# Looking through crystals that contain aluminium for the target minimum direct gap

Which of 11 crystals that contain aluminium reaches a minimum direct gap of 1.57 eV, within 0.10 eV? We compute candidates one by one using PBEsol in Quantum ESPRESSO 7.5.

We already have the mean atomic mass of each candidate, listed here:

| candidate | structure | mean atomic mass (u) |
|---|---|---|
| Al2GaInAs3P | Pm | 62 |
| Zn3AlGaO6 | R3m | 35 |
| Al3InAs3P | Pm | 56 |
| ScAl2BiO6 | P-3m1 | 40 |
| Al2SiO5 | P-1 | 20 |
| BaAl2SnO6 | R32 | 41 |
| Al2Ga4As5P | P3m1 | 62 |
| Al6Sb5P | Pmm2 | 67 |
| GaAl3N4 | P-43m | 26 |
| Al2GaInN4 | R3m | 37 |
| Al4GaAs2P3 | R3m | 42 |

The choice follows a trend from earlier results: in crystals that contain aluminium, the mean atomic mass and minimum direct gap mostly move in opposite directions, so a higher mean atomic mass points to a smaller minimum direct gap.

ScAl2BiO6 goes first, with a minimum direct gap of 2.43 eV. That is too high, so we move to a crystal with a higher mean atomic mass: Al4GaAs2P3, at 42 u. It gives 1.61 eV. That matches 1.57 eV, and the search ends with this crystal after two runs.